# Crystals that contain oxygen screened for a given mean nearest-neighbour distance

Calculations with MACE-MPA-0 in MACE were made, one candidate at a time, to find which of 9 crystals that contain oxygen had a mean nearest-neighbour distance of 2.0959 Å within 0.0090 Å. Each candidate's mean atomic mass, known beforehand, is given in the table below.

| candidate | mean atomic mass (u) |
|---|---|
| BaBiO3 (R-3) | 78.86 |
| FeRuBi2O6 (R-3m) | 67.09 |
| CoCuO4 (Cmmm) | 31.08 |
| Sr2TiIrO6 (P4/mbm) | 51.13 |
| HfTi3O8 (C2/m) | 37.51 |
| Sr2ZrTiO6 (Fm-3m) | 41.03 |
| SrAl2PbO6 (R32) | 44.48 |
| Ti3GeO8 (C222) | 28.69 |
| LiLaTi2O6 (I-42m) | 33.76 |

Previous results for crystals that contain oxygen indicated that the mean nearest-neighbour distance mostly rose with the mean atomic mass, those with a higher mean atomic mass having a larger mean nearest-neighbour distance. The search followed this. CoCuO4 came first and gave a mean nearest-neighbour distance of 1.8582 Å. Since the value fell short of the target, FeRuBi2O6, with its higher mean atomic mass of 67.09 u, was taken next, giving 2.0943 Å. This was the crystal that was sought, and the search stopped after two runs.